This search targets a Fermi velocity of 2.70 ×10⁵ m/s (within 0.01 ×10⁵ m/s) for MnFeCo2 (Imm2), varying the biaxial strain in the (001) plane. All runs use PBEsol in VASP. Runs can be performed at -2.4, -1.2, 0, +1.2 and +2.4 %, but not at any intermediate setting.

A first run at 0 % gives 2.83 ×10⁵ m/s. Too high so far. To see which way to move, we add a run at -2.4 %, giving 2.70 ×10⁵ m/s. This is within the tolerance, so the search ends here after two runs.